### Matching a required formation energy within crystals that contain zinc

Among 14 crystals that contain zinc, the aim is to find one whose formation energy equals -1.11 eV/atom to within 0.04 eV/atom. Candidates are calculated one after another with PBE+D3(BJ) in VASP. The following table reports the volume per atom of each candidate from earlier calculations.

| candidate | structure | volume per atom (Å³) |
|---|---|---|
| ZnO | P4_2/mnm | 12.70 |
| ZnBi2Se4 | R-3m | 25.30 |
| ZnCdAsI | P3m1 | 29.20 |
| ZnSeCl | P2_1/m | 21.77 |
| Zn8Se3S5 | P3m1 | 20.62 |
| ZnGa2S4 | spinel | 18.49 |
| ZnHgAsI | P3m1 | 29.28 |
| ZnGa2S4 | I-42m | 20.34 |
| ZnTe | rock salt | 22.84 |
| Zn2CdSn3O6 | P4mm | 15.59 |
| ZnHgS2 | P3m1 | 22.51 |
| Zn2IN | P3m1 | 19.60 |
| Zn2SbBr | R3m | 28.64 |
| ZnBe2CdSe4 | Cm | 20.68 |

Within crystals that contain zinc, earlier results link a larger volume per atom to a higher formation energy in most cases. The candidates are chosen accordingly. The first candidate is ZnO, with a formation energy of -1.41 eV/atom. Too low a value calls for a larger volume per atom, so Zn2CdSn3O6 (15.59 Å³) follows. It gives -1.11 eV/atom. This crystal fulfils the condition, which concludes the search.